Which of 9 crystals of space group P6_3/mmc that contain oxygen has a density of 4.84 g/cm³, within 0.10 g/cm³? To answer this, the density is calculated with rigid-ion Morse in LAMMPS 22 Jul 2025 for one candidate after another. The table below lists the mean atomic mass of each candidate, which is already known.

| candidate | mean atomic mass (u) |
|---|---|
| SiO2 | 20.03 |
| BaZrO3 | 55.31 |
| TiO2 | 26.62 |
| Zn2Al2O5 | 29.41 |
| SnO2 | 50.24 |
| AlCuO2 | 30.63 |
| ScZn4AlO7 | 34.27 |
| GeO2 | 34.88 |
| SrTiO3 | 36.70 |

Among crystals of space group P6_3/mmc that contain oxygen, a higher mean atomic mass has mostly gone together with a higher density in earlier results, and the search uses this to choose the next candidate. We start with AlCuO2, which gives 5.17 g/cm³. This is too high, so the next candidate has a lower mean atomic mass: Zn2Al2O5, whose mean atomic mass is 29.41 u. It gives 4.86 g/cm³. This is the crystal the search was looking for.